Searching among crystals of space group Imm2 for a crystal with a set refractive index

Which of 9 crystals of space group Imm2 has a refractive index of 2.11, within 0.04? I calculate the refractive index with PBEsol in VASP 6.6.1, one candidate at a time.

The table gives the band gap of each candidate, taken from earlier calculations.

```
candidate	band gap (eV)
ZrTiPb2O6	2.3
NaLi2N3O6	2.0
Mg4CdSe4S	2.0
Al2InP3	1.4
GaB2N3	2.8
HfTiPb2O6	2.3
Sc2Ga2InN5	1.4
ScAl2InO6	2.4
YAlGaN3	1.5
```

The choice follows what earlier results show for crystals of space group Imm2, namely that the refractive index tends to fall as the band gap rises. For Al2InP3, the first candidate, the refractive index comes out as 3.02. Above the target. A crystal with a larger band gap comes next, ScAl2InO6 with 2.4 eV, giving 2.12. That matches the target of 2.11 within the tolerance, and I stop after two runs.